The goal is the thickness of a film with (001) faces at which TiTa2C3 (Immm) has a work function of 4.17 eV, to within 0.01 eV. Each run uses PBE in GPAW. The choice of setting is limited to 4.7, 9.4, 14.1 and 18.8 Å.

The first run, at 18.8 Å, gives 3.98 eV. The value from the first run is too low. That run used an extreme setting, so every remaining setting lies on one side. We try 9.4 Å next and get 4.11 eV.

The value moved toward the target but did not reach it. A run further on, at 4.7 Å, gives 4.17 eV. This is within the tolerance. The search ends.